The target is a band gap of 3.49 eV, within 0.10 eV. The candidates are 10 crystals that contain gallium. They are calculated one after the other with HSE06 in VASP. All structures come from an earlier relaxation with r2SCAN.

The mean atomic mass is known for every candidate. It is given below:

| candidate | structure | mean atomic mass (u) |
|---|---|---|
| GaInAu2S4 | I-42m | 88.34 |
| GaCuHg2Se3S | P1 | 100.43 |
| GaIn7Sb8 | P-4m2 | 115.47 |
| Ga2SbAs | Pmn2_1 | 84.03 |
| VGaS2 | R-3m | 46.20 |
| ScGaSiGeO7 | P1 | 29.76 |
| ScGa5N6 | R3 | 39.80 |
| AlGaIn2P4 | Cm | 56.28 |
| Ga4SbAs3 | Cm | 78.18 |
| GaIn3As4 | Pmm2 | 89.23 |

For crystals that contain gallium, mean atomic mass and band gap mostly move in opposite directions in earlier results. A higher mean atomic mass thus points to a smaller band gap. This rule is limited to crystals that contain gallium. GaCuHg2Se3S is calculated first and gives 0.61 eV. Below target. We move to a lower mean atomic mass and calculate VGaS2, at 46.20 u. This gives 0.00 eV. Contrary to the rule of thumb, VGaS2 moved the result away from the target. The mean atomic mass does not account for everything. More candidates follow. Since the result is too low, the next choice is ScGaSiGeO7, with a lower mean atomic mass of 29.76 u. The calculation gives 5.84 eV. The last two results, joined by a straight line, suggest a mean atomic mass of about 36.38 u. Next is ScGa5N6, whose mean atomic mass of 39.80 u comes nearest. It gives 3.43 eV. Its result lies within the tolerance of the target value, 3.49 eV. This crystal is the one sought.